### Searching crystals of the Cu3Au type for a given transverse speed of sound

This part of the data set asks which of 14 crystals of the Cu3Au type has a transverse speed of sound of 1.651 km/s, within 0.080 km/s. The transverse speed of sound is calculated for one candidate at a time with r2SCAN in VASP 6.6.1. The following table collects the mean nearest-neighbour distance of the candidates, as found in earlier calculations.

| candidate | mean nearest-neighbour distance (Å) |
|---|---|
| AlPt3 | 2.7511 |
| LuPd3 | 2.8690 |
| ScNi3 | 2.6013 |
| InPt3 | 2.8413 |
| AlPd3 | 2.7399 |
| TaRu3 | 2.7416 |
| Ru3Sb | 2.7741 |
| AlNi3 | 2.4931 |
| La3Mg | 3.6322 |
| MgGa3 | 2.9320 |
| TiAl3 | 2.7959 |
| VRh3 | 2.6721 |
| Ni3Pt | 2.5625 |
| TiNi3 | 2.5286 |

Within crystals of the Cu3Au type, previous results show an opposite trend between the two properties: as the mean nearest-neighbour distance increases, the transverse speed of sound mostly decreases. The next candidate is chosen with this in mind.

The search starts with InPt3, whose transverse speed of sound turns out to be 1.996 km/s. That is above the target. The next candidate therefore has a larger mean nearest-neighbour distance: MgGa3, at 2.9320 Å, which gives 1.605 km/s. This is the crystal that was looked for, found after two runs.